Screening crystals of the CsCl type for a target longitudinal speed of sound

The question is which of 12 crystals of the CsCl type reaches a longitudinal speed of sound of 2.33 km/s, within 0.10 km/s. We answer it by calculating one candidate after the other with PET-MAD-S 1.6 in UPET.

Earlier calculations have already provided the volume per atom for all candidates. They are collected in the following table.

| candidate | volume per atom (Å³) |
|---|---|
| CaLi | 31.62 |
| YAu | 23.31 |
| CsI | 48.67 |
| LiMg | 20.18 |
| AlRh | 13.24 |
| ThAs | 24.08 |
| AlPd | 14.21 |
| YCd | 26.11 |
| RuSi | 12.37 |
| LaCd | 30.09 |
| ScCd | 22.04 |
| ZrOs | 17.52 |

We let earlier results for crystals of the CsCl type guide the choice. In those, a larger volume per atom mostly came with a lower longitudinal speed of sound.

The first candidate is ScCd, and its longitudinal speed of sound comes out as 4.35 km/s.

The value lies above the target. Moving to a larger volume per atom, we calculate CaLi, whose volume per atom is 31.62 Å³, and get 4.94 km/s.

The value for CaLi lies further from the target, which the rule of thumb did not predict. So the volume per atom is not all that matters, and we go on. Since we are above the target, we choose a crystal with a larger volume per atom. CsI, at 48.67 Å³, gives 2.26 km/s.

This is the crystal we were looking for, and the search ends here after three runs.